Using PBE in GPAW 26.7.0, I look for the share of Si replaced by Sn at which Si3Ge3N8 (P-6) reaches a lattice parameter c of 3.031 Å, within 0.010 Å. Runs are available at 0, 33.3, 66.7 and 100 % and at no other settings.

Starting at 33.3 %, I get 3.110 Å. That is too high, and one run does not show which way to go, so I try 66.7 %. It gives 3.195 Å.

Fitting a straight line to the last two runs, I expect the target near 2 %. The run at 0 %, the nearest option, gives 3.026 Å. It matches the target of 3.031 Å within the tolerance. Search complete.